The question is which pressure gives Al2PN (P3m1) a maximum zone-centre phonon frequency without LO shift of 740 cm⁻¹, within 5 cm⁻¹. It was answered by calculations with PET-OMAD-S+D3(BJ) in UPET 0.3.1. Calculations are available only at the following settings: 0, 5, 10, 15 and 20 GPa.

At 20 GPa, the starting point, the result is 819 cm⁻¹. The first run sat at one end of the available settings and its value came out too high. That leaves only the settings on one side, so the next run uses 15 GPa, which gives 796 cm⁻¹.

From the last two runs, a linear estimate places the target at about 2.8 GPa. At 5 GPa, the closest available setting, the result is 752 cm⁻¹. A straight line through the last two runs reaches the target at about 2.3 GPa. The nearest available setting is 0 GPa, which gives 729 cm⁻¹. The search ends without a match. Settings 0 GPa and 5 GPa sit next to each other and bracket the target of 740 cm⁻¹, yet both miss it by more than the tolerance. Of the two, 0 GPa comes closest at 729 cm⁻¹, and linear interpolation puts the target at roughly 2.4 GPa.